Question: at which shear strain between [1-100] and [0001] does the mean nearest-neighbour distance of ZrCo6Si6 (P6/mmm) reach 2.342 Å, within 0.001 Å? Calculations with r2SCAN in VASP answer it. Runs are possible only at 0, +1.12, +2.25 and +3.38 %.

The first run, at 0 %, gives 2.350 Å. The first run sits at an end of the available range, and its value is too high. This leaves settings on one side only. The next run uses +2.25 % and gives 2.334 Å. A linear estimate places the target at about +1.1 %. Since +1.12 % is the nearest available setting, the next run uses it and gives 2.342 Å. This meets the target of 2.342 Å within the tolerance, and the search stops.